This study searches for the biaxial strain in the (110) plane that brings the maximum zone-centre phonon frequency without LO shift of KMgF3 (cubic perovskite) to 443.3 cm⁻¹, to within 2.0 cm⁻¹, using PBE calculations in VASP 6.6.1. Runs can be performed at -1, -0.5, 0, +0.5 and +1 %, and at no settings in between.

We start at +1 %, where the calculation yields 424.3 cm⁻¹.

The opening run sat at one end of the available settings, and the value it produced was too low. The remaining candidates all lie on one side, so 0 % comes next. Its result is 429.2 cm⁻¹.

The last step went in the right direction but not far enough, so the next run is at -1 %, further on. It gives 460.9 cm⁻¹.

A straight line through the last two runs reaches the target at about -0.44 %. The nearest available setting is -0.5 %, which gives 444.7 cm⁻¹.

Since this falls within the tolerance, the search is finished.